### Crystals that contain hafnium screened for a target shear modulus

The question addressed here is which of 15 crystals that contain hafnium reaches a shear modulus of 83.18 GPa, with a tolerance of 6.00 GPa. It is answered by calculating the shear modulus with PET-MAD-S 1.6 in UPET, candidate by candidate.

The following table lists the formation energy of the candidates, taken from previous calculations.

```
candidate          formation energy (eV/atom)
NaHfAl4 (Pm)                           0.0204
HfMoN2 (P-3m1)                        -0.9954
HfTaSi2 (Pmmm)                        -0.3005
Hf3TiAl2C2 (P3m1)                     -0.7858
Hf2Ti3NbN6 (C2/m)                     -1.8214
Hf2CN (P4/mmm)                        -1.5826
HfZn3Ga3 (R-3m)                       -0.1813
HfNb5N6 (P-6m2)                       -1.4366
HfTa2Nb4N7 (Cm)                       -1.2820
HfNbN2 (Ama2)                         -1.6468
Hf2SiGe3N8 (Pm)                       -0.7762
HfNbGe4 (F222)                        -0.3833
Zr2HfNb2N5 (R3m)                      -1.6369
ZrHfIn2N4 (Imma)                      -0.8858
Zr3HfRe8 (P3m1)                       -0.4167
```

In earlier results for crystals that contain hafnium, those with a higher formation energy have, for the most part, a lower shear modulus. The selection of candidates takes this into account.

Calculated first, Hf2CN gives a shear modulus of 166.94 GPa.

That is too high, so the next candidate has a higher formation energy: Hf2SiGe3N8, at -0.7762 eV/atom. It gives 30.74 GPa.

A straight line through the last two results puts the target at a formation energy of about -1.0867 eV/atom. Among the remaining candidates, HfMoN2 comes nearest, with -0.9954 eV/atom, and it gives 150.20 GPa.

From the last two results, a linear estimate suggests a formation energy of about -0.8724 eV/atom. The nearest candidate still available is ZrHfIn2N4, with a formation energy of -0.8858 eV/atom. It returns 123.12 GPa.

With the value too high, Hf3TiAl2C2 is chosen next for its higher formation energy of -0.7858 eV/atom. The calculation returns 113.35 GPa.

The search ends here without a match. Judging by the results obtained so far and by the rule that guided the search, the crystal sought should have a formation energy between -0.7858 eV/atom and -0.7762 eV/atom, yet none of the candidates not yet computed falls within that interval. The closest value found was that of Hf3TiAl2C2, at 113.35 GPa.